**The biaxial strain in its plane at which ZrTiTe2N (single layer) reaches a target film height**

The question here is which biaxial strain in its plane sets the film height of ZrTiTe2N (single layer) to 6.34 Å, within 0.01 Å, and we answer it with PBEsol calculations in the unnamed plane-wave code. Calculations are possible at -0.75, 0, +0.75 and +1.5 % and at no intermediate or further settings.

The search begins at 0 %, where the result is 6.37 Å. Since the result is too high and one run does not fix the direction, a second run follows at +0.75 %. It gives 6.34 Å. The value falls within the tolerance, and the search concludes here.